### Search over share of Br replaced by Cl for the target lattice parameter a of Cs2CdPbBr6 (P4/mmm)

The task is to determine the share of Br replaced by Cl that brings the lattice parameter a of Cs2CdPbBr6 (P4/mmm) to 5.7857 Å within 0.0100 Å. All runs use r2SCAN in VASP. The set of permitted settings is 0, 16.7, 83.3 and 100 %. Runs outside this set are not possible.

Starting at 16.7 %, the calculation gives 5.7459 Å. This is below the target. One run does not show which direction to go, so a second run is made at 83.3 %. It gives 5.5686 Å.

A straight line through the last two runs reaches the target at about 2 %. The nearest available setting is 0 %, which gives 5.7908 Å. The target of 5.7857 Å is met within tolerance, and the search stops here.